The question is which share of Na replaced by Ag gives NaLiS (half-Heusler) a band gap of 2.8 eV, allowing a deviation of 0.1 eV. I answer it with VASP 6.6.1, at the SCAN level. The structures used here had been relaxed beforehand with PBE, not with the method of the calculations themselves. I can only run calculations at the following settings: 0, 25, 50, 75 and 100 %.

The run at 75 % comes first and gives 1.5 eV. That is too low, and one run does not show which way to go, so I make a second run at 100 %. It gives 0.9 eV. A linear estimate from the last two runs puts the target near 21 %. I run at 25 %, the closest available setting, and get 2.8 eV. This meets the target of 2.8 eV within the tolerance, so no further run is needed.